## A search of crystals that contain oxygen for a chosen onset of strong absorption

The aim is to identify, among 11 crystals that contain oxygen, a crystal with an onset of strong absorption of 5.06 eV within 0.09 eV, calculating the onset of strong absorption of one candidate after another with r2SCAN in VASP. Earlier calculations have already provided the band gap of every candidate, summarised in the table that follows.

| candidate | structure | band gap (eV) |
|---|---|---|
| VIn3O6 | R3 | 0.17 |
| Ti2FeNiO6 | R3 | 0.23 |
| Ba3PbO4 | Amm2 | 2.23 |
| NaNbO3 | P4mm | 2.16 |
| Mg4Se3O | Pm-3m | 2.11 |
| Ta2PbBi2O9 | I4/mmm | 2.23 |
| SiO2 | P3_221 | 6.59 |
| Zr3HfO8 | I-42m | 4.69 |
| ZnGa2In2CdO8 | Pm | 1.41 |
| BaSrP2O6 | Cm | 0.86 |
| Li2TaBiO6 | R3 | 2.05 |

Earlier results for crystals that contain oxygen point to a tendency for the onset of strong absorption to be higher when the band gap is larger, and the search makes use of this. First to be calculated is NaNbO3, which comes out at 3.89 eV. The value is too low, which points to a larger band gap. The next choice, Ta2PbBi2O9 at 2.23 eV, yields 3.96 eV. That is too low, so a crystal with a larger band gap is chosen next: Zr3HfO8, whose band gap is 4.69 eV. It gives 5.04 eV. The crystal Zr3HfO8 meets the target with 5.04 eV, after three runs.